This search covers 12 crystals of three elements and targets a maximum zone-centre phonon frequency without LO shift of 309.49 cm⁻¹ within 20.00 cm⁻¹. The maximum zone-centre phonon frequency without LO shift is calculated for each candidate in turn, with MACE-MPA-0 in MACE 0.3.16. From earlier calculations, the candidates have the following values of volume per atom.

| candidate | structure | volume per atom (Å³) |
|---|---|---|
| VW4C5 | P-6m2 | 10.1 |
| Ga4Sb3P | P-43m | 27.3 |
| Al3AsP2 | Imm2 | 21.5 |
| Ni3PdGe4 | P2_1/m | 14.4 |
| Ti2AlGa | P4/mmm | 15.9 |
| ZnHg2S3 | P3m1 | 24.7 |
| TaNb4P5 | C2/m | 16.1 |
| Y2CdSe4 | spinel | 29.9 |
| CaZrO3 | Cm | 13.5 |
| YGaBi2 | P3m1 | 38.3 |
| TiMoN | I4_1md | 12.2 |
| GaNi3Bi | P-6m2 | 15.8 |

Among crystals of three elements, a larger volume per atom has mostly gone with a lower maximum zone-centre phonon frequency without LO shift in earlier results. We use this to pick candidates.

The first result, for TaNb4P5, is 388.34 cm⁻¹. To bring the value down, the search moves to a larger volume per atom and takes Al3AsP2 (21.5 Å³), which gives 412.00 cm⁻¹. For Al3AsP2, the value went the wrong way despite its volume per atom, which shows that other factors matter too. The search goes on. To bring the value down, the search moves to a larger volume per atom and takes Ga4Sb3P (27.3 Å³), which gives 322.66 cm⁻¹. This crystal fits the search, and no further candidates need to be checked.